# Adjusting biaxial strain in the (001) plane to reach a target in-plane stress in WSiGeO6 (P2)

To find the biaxial strain in the (001) plane that gives WSiGeO6 (P2) an in-plane stress of −2.847 GPa (within 0.300 GPa), we ran a series of PET-MAD-S 1.6 calculations in UPET 0.3.1. Only the settings -2, -1, +1 and +2 % can be used here, so any value in between has to be judged from these runs.

A first calculation at −1 % returns −1.472 GPa. The current value is too high, and more stretching needs more tensile stress. This points to −2 % as the next setting. The run gives −2.968 GPa. This falls inside the tolerance, so no further runs are needed. In total the search took two runs.